Search for a target density in a set of crystals that contain selenium

This brief records a search among 12 crystals that contain selenium for a density of 4.83 g/cm³ (tolerance 0.06 g/cm³). Each candidate is calculated in turn with VASP 6.6.1 at the r2SCAN level. The mean atomic mass of each candidate is already known and is listed below.

```
candidate    structure  mean atomic mass (u)
CdSnSe2          P-4m2                 97.27
CdAg2SnSe4        Aem2                 95.34
Cd8Te6SeS         Pmm2                110.99
Ca3GeSe4          Pmmm                 63.59
Zn3Te2Se          P3m1                 88.39
CuAgHgSnSe4        I-4                100.83
CdHgSeS            R3m                106.01
Ga2BiSe4        P4/nnc                 94.90
In2CdSe2S2          C2                 80.59
Sr2PdSe3          Immm                 86.43
Hg6Te4SeS         C222                152.08
GaInTeSe          P2/m                 97.78
```

Among crystals that contain selenium, a higher mean atomic mass has in earlier results mostly gone together with a higher density. The search makes use of this tendency. The first result, for CuAgHgSnSe4, is 6.34 g/cm³. Since the value exceeds the target, the next candidate has a lower mean atomic mass. This is Ca3GeSe4 (63.59 u), which yields 4.15 g/cm³. A straight line through the last two results puts the target at a mean atomic mass of about 75.15 u. Of the remaining candidates, In2CdSe2S2 comes closest (80.59 u), and it gives 4.82 g/cm³. Since the value is sufficiently close to the target of 4.83 g/cm³, this is the crystal that was being looked for. The search required three runs.